I looked for the share of P replaced by Sb at which the longitudinal speed of sound of InP (zinc blende) reaches 4.8 km/s, within 0.1 km/s, by calculating it with PBEsol in VASP 6.6.1. Only 0, 25, 50, 75 and 100 % can be used as settings.

Starting at 50 %, I obtain 4.0 km/s.
Because the result is too low and a single point gives no direction, the next run was at 0 %. It yields 4.8 km/s.
This falls within the tolerance, which ends the search after two runs.